### Which of the crystals that contain vanadium has the wanted mean nearest-neighbour distance

Which of 12 crystals that contain vanadium has a mean nearest-neighbour distance of 2.64 Å, within 0.03 Å? The mean nearest-neighbour distance is calculated for one candidate at a time with PBEsol in Quantum ESPRESSO.

The candidates and their known mean atomic mass are as follows:

| candidate | structure | mean atomic mass (u) |
|---|---|---|
| ScVAl2Sb2 | F222 | 65.56 |
| V2Zn2O7 | C2/m | 31.33 |
| VCo2Sn | Heusler | 71.88 |
| VCr2WN4 | P3m1 | 49.35 |
| TaVS5 | Pm | 56.03 |
| HfVMn | Imma | 94.79 |
| VAl2 | I4/mmm | 34.97 |
| VAgO3 | R-3 | 41.36 |
| TaV | CsCl type | 115.95 |
| VSe | NiAs type | 64.96 |
| V4P2O | P-6m2 | 40.24 |
| Li8VO6 | R-3 | 13.50 |

Among crystals that contain vanadium, those with a higher mean atomic mass mostly have a larger mean nearest-neighbour distance. Earlier results show this. The search uses it. The first calculation, for VAgO3, gives 1.86 Å. This is below the target. A candidate with a higher mean atomic mass is needed, and HfVMn (94.79 u) is chosen. It gives 2.61 Å. Its value meets the target of 2.64 Å. This is the crystal that was looked for.